For Sb2Te3 (single layer), which share of Te replaced by S gives an ionisation energy of 5.6 eV, within 0.1 eV? We answer this with calculations in VASP, using HSE06+D3(BJ). The crystal structures had been relaxed beforehand with another method, LDA. A run may be requested at 0, 33.3, 66.7 and 100 %, but not at any other setting.

The search starts at 33.3 %. The result there is 5.3 eV. The value is too low. A single run cannot tell us in which direction to move, so we try 66.7 % next, which gives 5.4 eV. That was a move in the right direction, though not a large enough one. Going further, to 100 %, gives 5.7 eV. The value lies inside the tolerance, so the search finishes with three runs. To reach 5.6 eV exactly, interpolation between the runs suggests a setting of about 88.9 %.